### Matching a wanted minimum direct gap within crystals that contain germanium

Candidates: 10 crystals that contain germanium. Target minimum direct gap: 4.143 eV, within 0.100 eV. Method: PW91 in GPAW 26.7.0, one candidate at a time. These calculations start from structures relaxed with LDA. The mean atomic mass of all candidates is already at hand:

| candidate | mean atomic mass (u) |
|---|---|
| Si4GeSn5 (Imm2) | 77.9 |
| SiGeO4 (P-42_1m) | 27.5 |
| GeO2 (P3_221) | 34.9 |
| Si3GeO8 (C2/m) | 23.7 |
| GeO2 (Fd-3m) | 34.9 |
| GeSnTe2 (Cm) | 111.6 |
| Ge2SiN4 (Pm) | 32.8 |
| TiGeC2 (P6_3mc) | 36.1 |
| GeO2 (rutile) | 34.9 |
| GeO2 (P4_12_12) | 34.9 |

For crystals that contain germanium, mean atomic mass and minimum direct gap tend to move in opposite directions. Earlier results show a higher mean atomic mass mostly paired with a smaller minimum direct gap. This steers the choice. Candidate one is GeSnTe2. Result: 0.238 eV. This undershoots. The search turns to GeO2 (P3_221), whose mean atomic mass is lower at 34.9 u. The result is 3.672 eV. A straight line through the last two results puts the target at a mean atomic mass of about 24.4 u. Of the remaining candidates, Si3GeO8 comes nearest, at 23.7 u. It gives 4.175 eV. This is the crystal that was looked for. The search took three runs.